### Which of the crystals of the ReO3 type has the wanted shear modulus?

Using PBEsol in VASP 6.6.1, we search 12 crystals of the ReO3 type for one with a shear modulus of 82.13 GPa, allowing a deviation of 4.00 GPa. Candidates are calculated one at a time.

For each candidate we already have the volume per atom from previous calculations:

| candidate | volume per atom (Å³) |
|---|---|
| AlF3 | 11.74 |
| WSe3 | 29.21 |
| YBr3 | 41.82 |
| Au3N | 19.05 |
| YCl3 | 35.50 |
| YH3 | 18.74 |
| MoO3 | 13.61 |
| ScF3 | 16.32 |
| InF3 | 17.81 |
| TcO3 | 12.87 |
| BiF3 | 23.03 |
| ReO3 | 13.37 |

For crystals of the ReO3 type, a larger volume per atom has mostly gone together with a lower shear modulus in earlier results, and this helps us decide which candidate to try.

The search starts with InF3, which gives 35.57 GPa. Since the result is below the target, we look for a smaller volume per atom. AlF3, at 11.74 Å³, gives 79.97 GPa. This result meets the tolerance, so this crystal is the one we wanted.